Which of 9 crystals that contain antimony has an effective electron mass of 0.141 mₑ, within 0.010 mₑ? The effective electron mass is calculated with SCAN in VASP, one candidate at a time. The structures used here come from a prior relaxation with r2SCAN. From earlier calculations, the band gap is known for each candidate. The values are:

| candidate | structure | band gap (eV) |
|---|---|---|
| K2TaSbO6 | P4/mmm | 1.2 |
| Al3InSb3As | Cm | 0.6 |
| Al5GaSbAs3P2 | Cm | 1.2 |
| Al2Ga4SbAs3P2 | Cm | 0.7 |
| YSbO4 | I4_1/amd | 3.0 |
| Al2GaIn5Sb2P6 | Fmm2 | 0.6 |
| Sb2O5 | P2_1/c | 0.9 |
| Ge3Sb2Te3Se2S | Cm | 0.4 |
| Si2Sb3AsO14 | P3 | 2.5 |

For crystals that contain antimony, earlier results link a larger band gap to a larger effective electron mass in most cases. Candidates are chosen with this in mind.

The calculation for Al5GaSbAs3P2 comes first and yields 0.324 mₑ. Too high. A crystal with a smaller band gap is chosen, Ge3Sb2Te3Se2S (0.4 eV), and gives 0.142 mₑ. This crystal is the one sought, and the search stops after two runs.